We search 12 crystals of space group P2 that contain oxygen for a lattice parameter b of 5.55 Å, within 0.02 Å, calculating one candidate at a time with PBEsol in CP2K.

We start with what we have, the mean atomic mass of every candidate:

| candidate | mean atomic mass (u) |
|---|---|
| LaLuTaNbO8 | 59.64 |
| NbSiGeO6 | 32.18 |
| Hf2SiPbO8 | 60.02 |
| TaNbBi2O8 | 68.32 |
| HfSiGeO6 | 41.69 |
| SiGeSnO6 | 35.05 |
| Lu2TaNbO8 | 62.65 |
| Hf3SnO8 | 65.18 |
| TiSiGeO6 | 27.18 |
| Hf2GeSnO8 | 56.36 |
| HfGe2SnO8 | 47.54 |
| ZrSiGeO6 | 31.99 |

Earlier results for crystals of space group P2 that contain oxygen show that those with a higher mean atomic mass mostly have a smaller lattice parameter b. We use that to pick which candidate to try.

We try SiGeSnO6 first and find 6.02 Å.

That lands too high. We choose Hf2GeSnO8, which has a higher mean atomic mass of 56.36 u, and get 5.56 Å.

Here we find it: this is the crystal we are after.